For GaInN2 (P3m1), the strain along [11-20] under uniaxial stress that gives a volume per atom of 14.076 Å³, within 0.010 Å³, is sought with MACE-MPA-0 calculations in MACE. Runs can be made at 0, +1, +2 and +3 % and at no other settings.

At 0 %, the result is 13.876 Å³. Because stretching a crystal usually gives it more volume, a value that is too low points to +2 %. That setting gives 14.011 Å³. On a straight line through the last two points, the target lies at about +3.0 %. A run at the nearest setting, +3 %, gives 14.073 Å³. This is within tolerance of the target, 14.076 Å³, and the search ends after three runs.